**Dependence of the volume per atom of Ge3N4 (Fd-3m) on share of Ge replaced by Si**

This section determines the share of Ge replaced by Si at which the volume per atom of Ge3N4 (Fd-3m) reaches 8.885 Å³, within 0.050 Å³, using MACE-MPA-0 calculations in MACE 0.3.16. Runs can be carried out at 0, 33.3, 66.7, 83.3 and 100 %, and at no other setting.

Starting at 100 %, the calculation returns 8.516 Å³. The value from the first run, made at the end of the available range, is too low. The search accordingly moves to the settings that remain on one side, beginning with 83.3 %, which gives 8.737 Å³. By a linear estimate through the last two points, the target lies at about 72 %. The next run therefore uses 66.7 % and gives 8.991 Å³. The search concludes without success. The target of 8.885 Å³ lies between the values for the adjacent settings 66.7 % and 83.3 %, and both miss it by more than the tolerance. The closer value, 8.991 Å³, belongs to 66.7 %. A linear estimate puts the required setting at about 74 %.

All runs described above appear in the table below, in the order of their execution.

```
share replaced (%)  volume per atom (Å³)
100                                8.516
83.3                               8.737
66.7                               8.991
```